**Search among crystals with the hcp structure for a target Drude plasma energy**

Target: a Drude plasma energy of 8.315 eV, within 0.200 eV. Candidates: 8 crystals with the hcp structure. Method: PBE in SIESTA, one candidate per run.

Known values of the Fermi velocity, from previous calculations, for all candidates:

```
candidate  mean Fermi velocity (×10⁵ m/s)
Pb                                  11.13
Ag                                  13.61
Li                                   7.66
Ca                                   3.68
Sn                                  12.46
Lu                                   2.94
Na                                  11.23
Os                                   7.68
```

The search is guided by earlier results for crystals with the hcp structure, in which a higher Fermi velocity mostly came with a higher Drude plasma energy.

For Ag, the first candidate, the Drude plasma energy is 8.994 eV. Since the value is above the target, the search moves to a lower Fermi velocity. Sn, at 12.46 ×10⁵ m/s, yields 9.855 eV. The result for Sn moved away from the target, against the rule of thumb. The Fermi velocity alone does not decide the outcome. The search continues. Since the value is above the target, the search moves to a lower Fermi velocity. Pb, at 11.13 ×10⁵ m/s, yields 8.227 eV. This crystal is the one sought, and the search stops after three runs.